### Search among crystals of space group Cm that contain sulfur for a given Debye temperature

Goal: find one of 9 crystals of space group Cm that contain sulfur with a Debye temperature of 220 K, within 5 K. Candidates are calculated one by one with PBEsol in the unnamed code.

Earlier calculations provide the mean nearest-neighbour distance for all candidates, as listed here.

```
candidate    mean nearest-neighbour distance (Å)
GaIn3Te2S4                                 2.445
Hg4Se3S                                    2.602
ZnCd3HgS5                                  2.444
Hg4SeS3                                    2.555
Cd3HgTe2SeS                                2.628
CaCu2SiSeS3                                2.255
AlGa3Te2S4                                 2.343
MgZn4S2O3                                  2.047
Cu2HgSiSeS3                                2.250
```

The search relies on a rule for crystals of space group Cm that contain sulfur. From earlier results, those with a larger mean nearest-neighbour distance mostly show a lower Debye temperature. The search begins with Cu2HgSiSeS3, which gives 280 K. This is too high. So a crystal with a larger mean nearest-neighbour distance is next: GaIn3Te2S4, with 2.445 Å. It gives 176 K. A straight line through the last two results points to a mean nearest-neighbour distance of about 2.362 Å. So AlGa3Te2S4, with 2.343 Å, is next. This gives 247 K. By a straight line through the last two points, the target lies at a mean nearest-neighbour distance near 2.382 Å. We pick ZnCd3HgS5, with 2.444 Å. It gives 223 K. This is the one that was looked for. The search stops after four runs.